Selecting from crystals of space group P4/nmm by maximum zone-centre phonon frequency without LO shift

Among 11 crystals of space group P4/nmm, we look for one with a maximum zone-centre phonon frequency without LO shift of 201 cm⁻¹ within 10 cm⁻¹, calculating candidates one at a time with r2SCAN in VASP 6.6.1.

Earlier calculations give the following values of volume per atom for the candidates.

| candidate | volume per atom (Å³) |
|---|---|
| LaCuTeO | 20.44 |
| TaMoN | 12.39 |
| KMgP | 24.87 |
| KMgSb | 31.95 |
| TiSi | 15.04 |
| KMgBi | 33.57 |
| WO3 | 14.01 |
| RbKS | 33.61 |
| KMgAs | 26.72 |
| LaClO | 19.58 |
| LaRuSi | 21.58 |

Earlier results for crystals of space group P4/nmm show that those with a larger volume per atom mostly have a lower maximum zone-centre phonon frequency without LO shift, which guides the choice.

We start with LaCuTeO, whose maximum zone-centre phonon frequency without LO shift comes out as 411 cm⁻¹.

A larger volume per atom should lower the result, so KMgAs (26.72 Å³) is calculated next, giving 302 cm⁻¹.

A straight line through the last two points gives a volume per atom of about 32.54 Å³. We take KMgSb, whose volume per atom of 31.95 Å³ is nearest among those left, and obtain 269 cm⁻¹.

Too high. The next candidate has a larger volume per atom: RbKS, at 33.61 Å³, gives 202 cm⁻¹.

This is the crystal sought, and the search ends.